Calculations with PBEsol in GPAW 26.7.0 were used to find the pressure that brought the product of resistivity and mean free path of Al2Au (antifluorite) to 9.75 ×10⁻¹⁶ Ω m², within 0.04 ×10⁻¹⁶ Ω m². Settings available for the runs: 0, 5, 10 and 20 GPa. Nothing in between could be run.

Run 1 was made at 0 GPa and gave 10.20 ×10⁻¹⁶ Ω m². The first run had used a setting at one end of the range, and its result was too high. Only settings on one side were left, so 10 GPa came next. It gave 9.76 ×10⁻¹⁶ Ω m². This result was close enough to the target of 9.75 ×10⁻¹⁶ Ω m², within the tolerance, and the search was finished.